### Finding the pressure that gives MgO (rock salt) a chosen density

This section looks for the pressure that gives MgO (rock salt) a density of 3.698 g/cm³, allowing a tolerance of 0.009 g/cm³. The calculations were carried out with PBE+D3 in Quantum ESPRESSO. In practice, runs were possible at the following settings and no others: 0, 3, 6 and 9 GPa.

Starting at 0 GPa gives a value of 3.570 g/cm³. It is known that pressure raises the density. As the result up to this point was too low, this pointed towards 6 GPa, which gave 3.698 g/cm³. As this falls within the tolerance, no further runs were needed.